At what biaxial strain in the (0001) plane does the maximum atomic spin moment of Al4CoNi2Ru (R-3m) reach 0.716 μB, within 0.005 μB? Calculations with revPBE in FLEUR MaX-R8.1 are used to answer this. Structural relaxation was done separately, with PBE, before these calculations. The available settings are limited to -1.6, -0.8, 0, +0.8 and +1.6 %.

The search begins at 0 %, with a result of 0.774 μB.

This lies above the target, and the direction is not yet known. The second run, at +1.6 %, gives 0.821 μB.

The last two runs, joined by a straight line, point to about -1.97 %. At -1.6 %, the nearest available setting, the result is 0.718 μB.

This meets the target of 0.716 μB within the tolerance, and no further runs are needed.